The aim is to find the biaxial strain in the (001) plane that brings the minimum direct gap of Sc2TaNbO8 (I-4) to 3.85 eV, within 0.01 eV. We answer this with PBEsol in the unnamed code. The available settings are limited to -3, -2, -1 and 0 %.

The first run, at 0 %, gives 3.71 eV.
The result at the extreme setting lies below the target, which leaves settings on a single side. Of these, -2 % is the next to run, and it returns 3.85 eV.
The result meets the target of 3.85 eV within the tolerance, so the search stops after two runs.